Among 9 films that contain chlorine, we search for one whose electron affinity is 5.435 eV within 0.200 eV. The candidates are calculated one by one with PBEsol, using Quantum ESPRESSO 7.5. Earlier calculations provide the band gap of every candidate, as summarized in the following table.

| candidate | crystal structure | film | band gap (eV) |
|---|---|---|---|
| K2SCl2O5(010) | – | 11 Å, S at the surface | 3.462 |
| SrCl2(010) | Pnnm | 16.6 Å | 5.014 |
| Na4H2ICl(11-20) | – | 7 Å, I at the surface | 3.284 |
| Ba2Ca3Cl10(001) | – | 10 Å, Ba at the surface | 4.212 |
| Li2AgCl3(010) | Immm | 7.9 Å | 2.979 |
| KCl(001) | rock salt | 6.2 Å | 5.011 |
| KAuCl2(001) | – | 12 Å, Au at the surface | 0.674 |
| Na2MnCl4(010) | Pbam | 5.9 Å | 1.876 |
| K3Na2Cl5(010) | Immm | 6.1 Å | 4.973 |

In films that contain chlorine, as earlier results show, the electron affinity mostly decreases as the band gap becomes larger. This served as our guide in the search.

We start with Li2AgCl3(010), which gives 2.781 eV. The result is below the target. We therefore pick KAuCl2(001), whose band gap is smaller at 0.674 eV, and obtain 6.030 eV. To bring the value down, we take Na2MnCl4(010), which has a larger band gap (1.876 eV). This gives 3.283 eV. It is worth recording how this search ended. The runs completed so far, read alongside the search rule, indicate that the crystal we are looking for should have a band gap between 0.674 eV and 1.876 eV. None of the remaining candidates lies in that window, so the search closes without a result. Of the crystals computed, KAuCl2(001) came closest, with 6.030 eV.